Search for the biaxial strain in the (0001) plane that gives Al2PN (R3m) a target mean nearest-neighbour distance

At which biaxial strain in the (0001) plane does Al2PN (R3m) have a mean nearest-neighbour distance of 2.0310 Å? A deviation of up to 0.0020 Å is accepted. The search uses PBEsol calculations run in Quantum ESPRESSO 7.5. Only the settings -3, -1.5, 0, +1.5 and +3 % are available for runs.

The search starts at 0 %. The result is 2.0274 Å.

Status: the value is too low. Known relation: stretching a crystal usually moves its atoms apart. Next setting: +3 %. Result: 2.0461 Å.

The results at 0 % and +3 % enclose the target. So +1.5 %, which lies between them, is tried next. It gives 2.0367 Å.

Between 0 % and +1.5 % there is no further setting. Their results enclose the target of 2.0310 Å. Each result is outside the tolerance. The nearest is 0 %. It gives 2.0274 Å. The target would be reached at about +0.6 % on a straight line.